Using LAK in VASP 6.6.1, we calculate the band gap of 12 crystals that contain yttrium one by one until one reaches 1.5 eV within 0.2 eV. Before these calculations, we relax the crystal structures with PBEsol. We start from the mean atomic mass, which the table gives for each candidate.

```
candidate  structure  mean atomic mass (u)
YTaCu2Si4       P4mm                  63.7
Y2InPdSn4     P4/mmm                 109.2
YInGeSe4       I-4m2                  84.6
YAlO3            R32                  32.8
Y3MgTl2        P-3m1                 116.6
YAl4InN6        P3m1                  33.0
YAs3O8            Cm                  36.8
Y2ScInN4        C2/m                  49.2
YAlO3       P6_3/mmc                  32.8
YAlIn2N4          Pm                  50.2
Y6ScGaN8        P2/m                  47.5
YOF             R-3m                  41.3
```

The choice follows a trend in earlier results for crystals that contain yttrium: a higher mean atomic mass usually comes with a smaller band gap.

1. YTaCu2Si4 comes first and gives 0.0 eV.
2. The value falls short, so we move to YOF, with a lower mean atomic mass of 41.3 u. It returns 5.7 eV.
3. A linear estimate from the last two results suggests a mean atomic mass of about 57.8 u. Among those left, YAlIn2N4 is closest with 50.2 u. Its result is 1.5 eV.

This crystal meets 1.5 eV, and the search concludes.